The question here concerns ZrTiVSi3 (Amm2): what shear strain between [001] and [010] brings its mean nearest-neighbour distance to 2.6075 Å, give or take 0.0005 Å? Calculations with AM05, carried out in SIESTA, provide the answer. The calculations, however, can only be carried out at 0, +0.75, +1.5 and +2.25 %, and at no other settings.

The first run, at 0 %, gives 2.6089 Å. An extreme setting was used for the first run, and the value it produced is too high. This leaves settings on one side only, and the natural next step is +1.5 %. That run gives 2.6038 Å. Drawing a straight line through the two latest results, we expect the target near +0.41 %. We therefore run at +0.75 %, the closest setting available, and obtain 2.6063 Å. The search ends without a suitable setting. The results for the neighbouring settings 0 % and +0.75 % lie on either side of the target of 2.6075 Å, but neither falls within the tolerance. The closer of the two is +0.75 %, with 2.6063 Å, and a straight line between the two results would reach the target at about +0.40 %.